Among 11 crystals of 5 elements, one with an effective electron mass of 0.270 mₑ, within 0.030 mₑ, is sought. Calculations use r2SCAN in the unnamed plane-wave code, one candidate per run.

Band gap for each candidate, from earlier calculations:

```json
[
  {"candidate": "YScAlGaN4 (Pm)", "band gap (eV)": 2.23},
  {"candidate": "NaLi2TaSe3S (Cm)", "band gap (eV)": 3.02},
  {"candidate": "Mg2Hg2TeSe2S (Pm)", "band gap (eV)": 0.43},
  {"candidate": "Y2Bi3SbBr2O8 (I4mm)", "band gap (eV)": 1.52},
  {"candidate": "La2HSeSF (P3m1)", "band gap (eV)": 2.32},
  {"candidate": "Mg2Cd2HgTe3Se2 (C2)", "band gap (eV)": 1.38},
  {"candidate": "SrCaHfSnO6 (Pmmm)", "band gap (eV)": 4.37},
  {"candidate": "MgCu2SiSe2S2 (Fmm2)", "band gap (eV)": 1.67},
  {"candidate": "BaScAlB2O7 (R3)", "band gap (eV)": 5.02},
  {"candidate": "Zn2AlGaIn2O8 (R3m)", "band gap (eV)": 2.01},
  {"candidate": "Ba2SrCaNb2O9 (P-3m1)", "band gap (eV)": 3.44}
]
```

The choice of candidate follows a trend seen in earlier results for crystals of 5 elements. There, a larger band gap mostly comes with a larger effective electron mass.

Starting with NaLi2TaSe3S, the calculated effective electron mass is 1.515 mₑ. To bring the value down, a crystal with a smaller band gap is taken: Mg2Hg2TeSe2S, at 0.43 eV. Its result is 0.090 mₑ. The result is below the target, so the next candidate has a larger band gap: Mg2Cd2HgTe3Se2, at 1.38 eV. It gives 0.136 mₑ. The last value is too low. Moving to a larger band gap, the next candidate is MgCu2SiSe2S2, with 1.67 eV. It gives 0.230 mₑ. A straight line through the last two results places the target at a band gap of about 1.79 eV. Of the remaining candidates, Zn2AlGaIn2O8 is nearest, at 2.01 eV, and gives 0.263 mₑ. Zn2AlGaIn2O8 gives 0.263 mₑ, which meets the target. Search complete.